## Search over biaxial strain in the (0001) plane for the band gap of In6As5P (P3m1)

At which biaxial strain in the (0001) plane does In6As5P (P3m1) have a band gap of 0.565 eV? Tolerance 0.006 eV. Runs use HSE06 in the unnamed plane-wave code. Relaxation was done separately, with r2SCAN. Settings are limited to -2.4, -1.2, 0 and +1.2 %. Other values cannot be run.

Initial setting 0 %. Got 0.504 eV.
Under the target. A second setting is needed, -2.4 %. Result is 0.565 eV.
-2.4 % works. Value 0.565 eV, on target. Two runs in all.